### Picking out one of the crystals of space group P4/mmm by its elastic constant C44

Which of 11 crystals of space group P4/mmm has an elastic constant C44 of 105.66 GPa, within 5.00 GPa? We calculate the elastic constant C44 with r2SCAN in VASP 6.6.1, one candidate at a time.

From earlier calculations, each candidate has the following volume per atom:

\begin{tabular}{lr}
\hline
candidate & volume per atom (Å³) \\
\hline
TiMoN2 & 9.82 \\
NiRu & 12.08 \\
NiPt & 12.98 \\
K2PdCl4 & 29.11 \\
Ca6SiGeO2 & 20.91 \\
K2NiCl4 & 28.36 \\
Ba2ZrPbO6 & 15.36 \\
K2PtCl4 & 29.01 \\
HfCrC2 & 10.95 \\
HfTaB2 & 12.90 \\
TiIn & 18.97 \\
\hline
\end{tabular}

Among crystals of space group P4/mmm, a larger volume per atom mostly goes with a lower elastic constant C44, according to earlier results. This guides our next pick.

Our first choice, NiRu, yields 189.78 GPa. We need a lower value, so we choose Ca6SiGeO2, with a larger volume per atom of 20.91 Å³. Its result is 54.22 GPa. We fit a straight line to the last two results and read off a volume per atom of about 17.56 Å³. Next is TiIn, whose volume per atom of 18.97 Å³ is closest. It gives 86.78 GPa. That is too low, so we turn to a crystal with a smaller volume per atom: Ba2ZrPbO6, with 15.36 Å³. It gives 76.17 GPa. The value for Ba2ZrPbO6 departs from the target, against expectation. We keep in mind that the volume per atom is only a guide, and go on. We need a higher value, so we choose HfTaB2, with a smaller volume per atom of 12.90 Å³. Its result is 107.59 GPa. With this crystal the search is complete after five runs, since it is the one we are looking for.